The aim was to find the thickness of a film with (001) faces for which the mean nearest-neighbour distance of ScN (rock salt) equals 2.1992 Å to within 0.0010 Å. To this end, PBE calculations were run with the unnamed code. The accessible settings are restricted to 6.8, 11.3, 15.8 and 20.3 Å, and no runs are possible at any other value.

The starting point was 20.3 Å, for which 2.2259 Å was found. A value above the target was obtained in the first run, which used a setting at one end of the range. The search is therefore continued on the one remaining side, with 15.8 Å. The result is 2.2181 Å.

The direction of the last step was correct, but a larger change was required. At 11.3 Å, 2.2044 Å was obtained. Although the change was in the right direction, it was insufficient. A run at 6.8 Å, further on, yielded 2.1993 Å. The tolerance is met, and the search is concluded with four runs in total.